Using PBEsol in VASP, we look for the pressure that gives TaInO2 (R-3m) a volume per atom of 15.08 Å³, within 0.10 Å³. Only a discrete set of settings can be examined here, namely 0, 5, 10 and 15 GPa.

The first run, at 15 GPa, gives 12.35 Å³. The value so far is too low. Since pressure lowers the volume per atom, the next setting lies on the side that corrects this, and it is 10 GPa. It gives 12.82 Å³. This is closer, but not yet close enough. Going further in the same direction, to 0 GPa, we obtain 15.11 Å³. The target of 15.08 Å³ is thus met within the tolerance, and the search ends. Exactly 15.08 Å³ would lie, by interpolation between the runs, at about 0.13 GPa.